Adjusting pressure to reach a chosen mean nearest-neighbour distance in Ba2NbInO6 (P4/mmm)

The question addressed is which pressure gives Ba2NbInO6 (P4/mmm) a mean nearest-neighbour distance of 2.1711 Å to within 0.0008 Å. The answer comes from a series of r2SCAN calculations in GPAW 26.7.0. Runs are possible only at the following settings: 0, 1.5, 3 and 4.5 GPa.

At 0 GPa, the starting point, the result is 2.1831 Å.

It is known that pressure usually brings the atoms closer together. With the value so far too high, the workflow continues on the side this indicates and calculates 1.5 GPa, which yields 2.1775 Å.

The linear estimate from the last two runs is about 3.2 GPa. Taking the nearest available setting, 3 GPa, the calculation gives 2.1717 Å.

With this, the target of 2.1711 Å is met within the tolerance, and no further runs are needed.